Using UPET with PET-OMAD-S, candidates from 8 crystals that contain ruthenium are calculated one by one until one has a linear thermal expansion coefficient at 300 K of 11.19 ×10⁻⁶/K within 0.20 ×10⁻⁶/K.

The bulk modulus of each candidate is known from earlier calculations, as listed below.

| candidate | structure | bulk modulus (GPa) |
|---|---|---|
| LuTiRu2 | Heusler | 167.59 |
| Sc4CuRu3 | Im-3m | 128.40 |
| Sc4Cu3Ru | Im-3m | 105.48 |
| Sc2CuRu | P4/mmm | 117.59 |
| CuRu | P4/mmm | 224.80 |
| Ru2P | antifluorite | 227.95 |
| Ti3Ru2Os | P-3m1 | 215.35 |
| In2Ru | Fddd | 130.12 |

Among crystals that contain ruthenium, earlier results show that a higher bulk modulus mostly goes with a smaller linear thermal expansion coefficient at 300 K, and the choice follows this. The first candidate is LuTiRu2, and its linear thermal expansion coefficient at 300 K comes out as 9.23 ×10⁻⁶/K. With the value too low, Sc2CuRu is tried next for its lower bulk modulus of 117.59 GPa. Result: 11.14 ×10⁻⁶/K. The search ends here, after two runs: this crystal meets the target, 11.19 ×10⁻⁶/K.